Which of 13 crystals of space group I-4 that contain selenium has a band gap of 2.31 eV, within 0.08 eV, is settled here by calculating the candidates one after another with HSE06 in the unnamed plane-wave code.

Each candidate's mean atomic mass is known in advance, as the following table shows.

```
candidate    mean atomic mass (u)
LiGa2AgSe4                   71.3
Cu2ZnSnSe4                   78.4
GeSnSe4                      84.5
MgAg2GeSe4                   78.6
CaMgGaAgSe4                  69.7
AlGaCu2Se4                   67.5
AlCu2BSe4                    60.1
LiAgB2Se4                    56.5
LiAl2AgSe4                   60.6
In2CuAgSe4                   89.6
InCu2BSe4                    71.1
ZnCu2GeSe4                   72.6
GaCu2BSe4                    65.4
```

For crystals of space group I-4 that contain selenium, earlier results indicate that a higher mean atomic mass usually comes with a smaller band gap. The search uses this as a guide. For ZnCu2GeSe4, the first candidate, the band gap comes out as 1.15 eV. Too low a result points to a lower mean atomic mass, and LiAgB2Se4, at 56.5 u, is calculated next, yielding 2.80 eV. Drawing a straight line through the last two results places the target near a mean atomic mass of 61.3 u. The closest remaining candidate is LiAl2AgSe4, with 60.6 u, which yields 3.12 eV. Moving away from the target, the result for LiAl2AgSe4 runs against the rule of thumb, and mean atomic mass evidently is not all that counts. The search goes on. Since the value is too high, a crystal with a higher mean atomic mass is chosen next. This is LiGa2AgSe4, with 71.3 u, and it gives 2.30 eV. Since the result is close enough to the target of 2.31 eV, this is the crystal sought, found after four runs.